### Pressure required for a chosen density in BaMnSb2 (I4/mmm)

We looked for the pressure that brings the density of BaMnSb2 (I4/mmm) to 6.50 g/cm³ (tolerance 0.03 g/cm³), calculating with WC in SIESTA. The settings open to us are limited to 0, 1, 2, 3 and 4 GPa.

The first run, at 0 GPa, gives 6.23 g/cm³.

Because pressure raises the density, a result that is too low calls for a move towards 2 GPa. That run gives 6.49 g/cm³. That is within the tolerance of the target, so the search stops here.